In this example we search among 14 crystals that contain tin. The goal is a bulk modulus of 174.4 GPa, within 8.0 GPa. We run PBEsol calculations in VASP 6.6.1, one candidate after another. Before we start, let us look at what is known. Earlier calculations provide the mean nearest-neighbour distance of each candidate. The table lists them.

| candidate | structure | mean nearest-neighbour distance (Å) |
|---|---|---|
| HfSiSn2O8 | Cmm2 | 1.909 |
| Sr2TiSnO6 | Fm-3m | 2.126 |
| Ac2ZnSn | Heusler | 3.420 |
| ZrFe2Sn | Heusler | 2.666 |
| GeSnSe4 | I-4 | 2.402 |
| Al3Cu2Sn | Fmm2 | 2.579 |
| Rb2SnCl6 | Fm-3m | 2.695 |
| ZrNi2Sn | Heusler | 2.697 |
| Cs4SnS4 | P-43m | 2.888 |
| ScPdSn | half-Heusler | 2.739 |
| SrCaSn2O6 | P4/mmm | 2.188 |
| SiSn3O8 | R-3 | 1.905 |
| CdSn2Cl6 | P-31m | 2.680 |
| Ti4PdPt3Sn4 | P-43m | 2.646 |

Earlier work on crystals that contain tin gives us a hint. If the mean nearest-neighbour distance is larger, the bulk modulus is mostly lower. We follow this hint when choosing.

We start with Ac2ZnSn. The calculation gives 49.3 GPa.

The result is below what we want. We turn to ZrNi2Sn, which has a smaller mean nearest-neighbour distance of 2.697 Å. Its calculation gives 165.1 GPa.

A linear estimate from the last two results places the target near a mean nearest-neighbour distance of 2.639 Å. The closest remaining candidate is Ti4PdPt3Sn4, at 2.646 Å, giving 146.9 GPa.

With Ti4PdPt3Sn4, we got further from the target. The rule of thumb did not work here. Other things besides the mean nearest-neighbour distance matter. The search goes on. A smaller mean nearest-neighbour distance should raise the value, so we try Al3Cu2Sn (2.579 Å) and find 100.8 GPa.

This step did not help. The result for Al3Cu2Sn went the wrong way. The mean nearest-neighbour distance is only a rough guide. So we keep searching. Since the result is below the target, we look for a smaller mean nearest-neighbour distance. Sr2TiSnO6, at 2.126 Å, gives 170.4 GPa.

This crystal is the one we wanted. The search ends after five runs.